**Finding the biaxial strain in the (001) plane that gives HfPtSi (half-Heusler) the wanted Debye temperature**

The target was a Debye temperature of 301.2 K for HfPtSi (half-Heusler), with a tolerance of 0.7 K, and the setting to find was the biaxial strain in the (001) plane. All runs used PBEsol in Quantum ESPRESSO. Runs were possible at -1.2, 0, +1.2 and +2.4 % and at no other settings.

I started at 0 %, which gave 305.4 K. This was too high. With only one result I could not tell which way to move, so the second run was at +1.2 %, giving 302.5 K. That moved in the right direction but fell short, so I went further, to +2.4 %, which gave 298.9 K. The search ended without a match. 301.2 K lay between the results for the neighbouring settings +1.2 % and +2.4 %, yet both missed it by more than the tolerance. I reported +1.2 %, which gave 302.5 K, as the closest. Linear interpolation between the two put the target at roughly +1.6 %.